There are 13 crystals of three elements to choose from, and the one wanted has an effective hole mass of 1.945 mₑ, to within 0.100 mₑ. Its effective hole mass is found by calculations with mBJ in VASP 6.6.1, done for one candidate after another. For the relaxation of the crystal structures, PBEsol was used, a different method from the one behind these values.

The table below lists the band gap of each candidate, taken from earlier calculations.

```json
[
  {"candidate": "MgAl2C2 (P-3m1)", "band gap (eV)": 2.445},
  {"candidate": "GaInP2 (P-4m2)", "band gap (eV)": 2.014},
  {"candidate": "ScIn5N6 (Cm)", "band gap (eV)": 1.518},
  {"candidate": "GaInO3 (P6_3/mmc)", "band gap (eV)": 3.750},
  {"candidate": "Na2PtS2 (Immm)", "band gap (eV)": 1.655},
  {"candidate": "SiGeO4 (I-4m2)", "band gap (eV)": 5.052},
  {"candidate": "Si3SnO8 (Imm2)", "band gap (eV)": 4.850},
  {"candidate": "ZnIn2Se4 (I-4)", "band gap (eV)": 1.969},
  {"candidate": "Ba2SnS3 (P-3m1)", "band gap (eV)": 2.180},
  {"candidate": "GaB3As4 (P-43m)", "band gap (eV)": 0.976},
  {"candidate": "MgNiO2 (R-3m)", "band gap (eV)": 4.924},
  {"candidate": "WMo3O12 (P1)", "band gap (eV)": 2.218},
  {"candidate": "Mg6ZnS7 (R-3m)", "band gap (eV)": 3.213}
]
```

Previous results for crystals of three elements indicate that the effective hole mass is mostly larger where the band gap is larger. This relation guided the search.

For the first candidate, Mg6ZnS7, the calculated effective hole mass is 1.020 mₑ.

Since the result is below the target, a crystal with a larger band gap is chosen next. This is MgNiO2, whose band gap is 4.924 eV, and it gives 2.037 mₑ.

This result is close enough to the target of 1.945 mₑ, so the search ends with this crystal after two runs.